# Solving for the biaxial strain in the (100) plane at which ZnCdO2 (P-4m2) reaches a target strain normal to the plane

At which biaxial strain in the (100) plane does the strain normal to the plane of ZnCdO2 (P-4m2) come to 1.1 %, within 0.1 %? We answer this with PET-MAD-S 1.6 calculations in UPET. The available settings are -1, -0.5, +0.5 and +1 %. No others can be used.

A run at +1 % comes first. It returns −1.2 %. The value so far is too low. We know that a crystal that is stretched in a plane usually gets thinner across it. The next setting is therefore +0.5 %. It gives −0.6 %. A straight line through the last two runs reaches the target at about −0.92 %. The nearest available setting is −1 %. It gives 1.1 %. This matches the target of 1.1 % within the tolerance. The search ends after three runs.

The next table gives each run from this solution in sequence.

| strain (%) | normal strain (%) |
|---|---|
| 1 | −1.2 |
| 0.5 | −0.6 |
| −1 | 1.1 |